The question is which of 10 crystals of three elements has an elastic constant C13 of 114.57 GPa, within 7.00 GPa. I calculated the elastic constant C13 for one candidate at a time, with PBEsol in VASP 6.6.1. Here is the volume per atom of each candidate, taken from earlier calculations.

| candidate | structure | volume per atom (Å³) |
|---|---|---|
| RbInSe2 | R-3m | 28.278 |
| K5AgTe3 | P-62m | 42.569 |
| Ta6CN2 | P-31m | 13.280 |
| WSi3C4 | P3m1 | 10.946 |
| Y2AlN3 | P6_3mc | 15.310 |
| Ga2CS | P6_3/mmc | 12.979 |
| Al4PN3 | P3m1 | 12.477 |
| Fe6CoPt | P4/mmm | 11.776 |
| SrGa2Au3 | P6/mmm | 20.164 |
| Sn3SeS2 | P-3m1 | 24.548 |

Earlier results tell us something about crystals of three elements. When the volume per atom is larger, the elastic constant C13 is mostly lower. I relied on that.

The search began with Fe6CoPt. That gives 187.79 GPa. That is too high. So the next candidate has a larger volume per atom: Sn3SeS2, at 24.548 Å³. It gives 46.07 GPa. The last two results, on a straight line, reach the target at a volume per atom near 18.375 Å³. Among the candidates left, SrGa2Au3 is nearest with 20.164 Å³. It comes out at 79.94 GPa. A straight line through the last two points suggests a volume per atom of about 15.682 Å³. So I took Y2AlN3, at 15.310 Å³, the closest remaining match. That gives 113.58 GPa. So this is the crystal that meets 114.57 GPa.